## Finding the wanted ionisation energy among films that contain oxygen

We search 8 films that contain oxygen for an ionisation energy of 8.75 eV, with a tolerance of 0.10 eV. Candidates are calculated one by one using r2SCAN in VASP 6.6.1. Previous calculations provide the mean nearest-neighbour distance of each candidate. The table lists them.

```
candidate	crystal structure	film	mean nearest-neighbour distance (Å)
GaSiO3(11-20)	P-31m	9.4 Å	1.759
Hf2N2O(100)	C2/m	4.4 Å	2.029
SiO2(0001)	P3_221	9.1 Å	1.584
Ba2YNbO6(110)	Fm-3m	6.0 Å	2.112
Sr2PdO3(010)	Immm	4.0 Å	2.140
La2SO2(10-11)	P-3m1	9.3 Å	2.490
Al2O3(100)	C2/m	5.8 Å	1.782
CdO(001)	rock salt	9.4 Å	2.356
```

Earlier results for films that contain oxygen show that those with a larger mean nearest-neighbour distance mostly have a lower ionisation energy. This guides the choice of the next candidate.

The search begins with Sr2PdO3(010), which gives 3.43 eV.

This is too low, so the next candidate has a smaller mean nearest-neighbour distance: SiO2(0001), with 1.584 Å. It gives 8.70 eV.

This crystal meets the target of 8.75 eV, and the search stops here.